Which of 8 crystals that contain tellurium has a minimum direct gap of 1.2 eV, within 0.1 eV? The minimum direct gap is calculated with PBEsol in FLEUR, one candidate at a time. Geometries were taken from a prior relaxation with r2SCAN.

For each candidate, the mean atomic mass is known in advance:

\begin{tabular}{lr}
\hline
candidate & mean atomic mass (u) \\
\hline
Na2TeBr6 (Fm-3m) & 73 \\
Zn2AlAgTe4 (I-42m) & 97 \\
CdPbTe2 (P3m1) & 144 \\
Pb4TeSe3 (Cmmm) & 149 \\
PbTe (rock salt) & 167 \\
BeTe (zinc blende) & 68 \\
Ge3Te2Se (C2/m) & 92 \\
La2Te2S (P-3m1) & 113 \\
\hline
\end{tabular}

Earlier data on crystals that contain tellurium show that the minimum direct gap is mostly smaller where the mean atomic mass is higher. This holds for crystals that contain tellurium and directs the search. A first calculation for Pb4TeSe3 yields 0.2 eV. The result falls short of the target. La2Te2S, whose mean atomic mass is lower at 113 u, follows and gives 1.5 eV. The target lies below this value, so CdPbTe2, at a higher mean atomic mass of 144 u, is calculated next: 1.2 eV. The crystal matches the target of 1.2 eV. The search ends after three runs.